Out of 13 films with (001) faces, we look for a crystal whose electron affinity comes to 3.2 eV, allowing 0.1 eV. Its electron affinity is computed candidate by candidate with PBEsol in Quantum ESPRESSO 7.5. Before the search begins, it helps to recall the band gap of each candidate, which earlier calculations have already provided. These values are given in the following table.

```
candidate	crystal structure	film	band gap (eV)
SiGe(001)	C2/m	13.4 Å, H-capped	0.877
Sn(001)	diamond	6.5 Å, H-capped	1.156
CaSeO4(001)	I4_1/a	5.8 Å	3.661
NaPF6(001)	Fm-3m	11.7 Å	7.153
NaClO4(001)	Cmcm	14.2 Å	5.557
ZrHfO4(001)	P2_1/c	8.0 Å	3.397
Y2O3(001)	P-42_1c	8.8 Å	2.406
SrZrO3(001)	Pnma	11.5 Å	3.779
NaF(001)	rock salt	9.3 Å	5.702
NaBrO3(001)	P2_13	13.3 Å	4.331
MgSiO3(001)	C2/m	22.1 Å	2.845
SrNiO2(001)	Cmcm	7.4 Å	0.192
CaTe(001)	rock salt	9.4 Å	1.625
```

Among films with (001) faces, a larger band gap has mostly gone together with a smaller electron affinity in earlier results, and the search uses this to decide which candidate to try.

The first candidate is NaPF6(001), and its electron affinity comes out as 2.2 eV.

Being below the target, the result points toward a smaller band gap, so we calculate NaBrO3(001) (4.331 eV) and find 2.5 eV.

Because the last value is too low, the next candidate should have a smaller band gap. Y2O3(001), at 2.406 eV, is chosen and yields 1.7 eV.

The calculation for Y2O3(001) goes against the rule of thumb, since the result moved away from the target. Other factors besides the band gap matter, but we continue the search. Because the last value is too low, the next candidate should have a smaller band gap. SrNiO2(001), at 0.192 eV, is chosen and yields 3.2 eV.

This crystal is therefore the one the search was looking for.